## Searching crystals that contain hydrogen for a given shear modulus

I wanted one of 13 crystals that contain hydrogen with a shear modulus of 13.55 GPa, within 2.00 GPa. The candidates were calculated one by one with LDA in VASP 6.6.1. These are the volume per atom values from earlier calculations, one per candidate:

<table>
<tr><th>candidate</th><th>volume per atom (Å³)</th></tr>
<tr><td>CsKHI (P4mm)</td><td>39.17</td></tr>
<tr><td>BaSr2Al3Si3H3 (R3)</td><td>18.56</td></tr>
<tr><td>LaH2 (fluorite)</td><td>14.32</td></tr>
<tr><td>KH (rock salt)</td><td>20.48</td></tr>
<tr><td>LiH (rock salt)</td><td>7.48</td></tr>
<tr><td>YH2 (fluorite)</td><td>11.15</td></tr>
<tr><td>AlH3 (R-3c)</td><td>7.77</td></tr>
<tr><td>HfTiH4 (P4/mmm)</td><td>7.58</td></tr>
<tr><td>CaMgFeH6 (F-43m)</td><td>7.88</td></tr>
<tr><td>BaCaLi2H6 (Fm-3m)</td><td>10.40</td></tr>
<tr><td>BaH2 (fluorite)</td><td>19.69</td></tr>
<tr><td>HgH2 (rutile)</td><td>13.41</td></tr>
<tr><td>K2HCl (P4/mmm)</td><td>25.88</td></tr>
</table>

What helps here is that, in earlier results for crystals that contain hydrogen, a larger volume per atom has mostly come with a lower shear modulus. So the volume per atom can guide which one to check.

The first candidate is BaSr2Al3Si3H3, and its shear modulus comes out at 44.30 GPa. Since the result is above the target, I picked a crystal with a larger volume per atom, CsKHI with 39.17 Å³, and got 3.22 GPa. Since the result is below the target, I picked a crystal with a smaller volume per atom, K2HCl with 25.88 Å³, and got 11.77 GPa. This one meets the target of 13.55 GPa, so the search ends here after three runs.